The pressure at which CrRuCN (P6_3mc) reaches the target lattice parameter a

For CrRuCN (P6_3mc), the lattice parameter a is to be brought to 2.7521 Å, within 0.0010 Å, by varying the pressure. Calculations with PBEsol in GPAW supply the values. No setting other than 0, 2.5, 5 and 7.5 GPa is available for a run.

Starting at 5 GPa, the calculation returns 2.7588 Å. So far the result is too high. It is known that pressure usually shortens the lattice parameters. The search therefore moves to 7.5 GPa, which gives 2.7517 Å. The search ends here, after two runs. The result is within the tolerance.